**Progress on matching a set minimum direct gap among crystals that contain scandium**

We set out to find which of 12 crystals that contain scandium has a minimum direct gap of 3.93 eV, within 0.10 eV, calculating the minimum direct gap with revPBE in GPAW for one candidate at a time. The structures used here were relaxed beforehand with PBE. The table below gives the mean atomic mass of each candidate, which was known before the search began.

```
candidate            mean atomic mass (u)
Sc2Si2O7 (C2/m)                      23.5
KScHf2O6 (Amm2)                      53.7
YScAl2Ga4N8 (I-4m2)                  36.2
Sc3GaO6 (R3)                         30.1
ScInCu2O4 (P-3m1)                    43.9
Sc2In3BN6 (Cm)                       44.1
ScPb2SbO6 (P4/mmm)                   67.7
Sc2InN3 (C2/m)                       41.1
Sc2O3 (P-3m1)                        27.6
LaLu2ScO6 (P3m1)                     63.0
LaY2ScO6 (P3m1)                      45.8
LaScAl2O6 (P-3m1)                    33.4
```

The selection was guided by the trend seen earlier for crystals that contain scandium, in which a higher mean atomic mass mostly comes with a smaller minimum direct gap.

For YScAl2Ga4N8, the first candidate, the minimum direct gap turned out to be 2.25 eV. The result was too low. We therefore chose a candidate with a lower mean atomic mass, Sc2Si2O7 with 23.5 u, and obtained 4.52 eV. A linear estimate from the latest two points places the target at a mean atomic mass of about 26.8 u, and Sc2O3, whose mean atomic mass of 27.6 u is closest among those left, gave 3.90 eV. This is the crystal that was sought, so the search ended here after three runs.